Control of volume per atom in Ti2TaAl11Ni2 (P4mm) by biaxial strain in the (100) plane

Problem: determine the biaxial strain in the (100) plane that gives Ti2TaAl11Ni2 (P4mm) a volume per atom of 15.02 Å³ ± 0.03 Å³. Method: PET-OMat-S, as run in UPET. The setting can take only the values 0, +1, +2 and +3 %, and each run uses one of these.

The first run, at +1 %, gives 15.21 Å³. The value so far is too high. Since stretching a crystal usually gives it more volume, the next setting is 0 %, which gives 15.03 Å³. The result lies within the tolerance of the target value, and the search stops after two runs.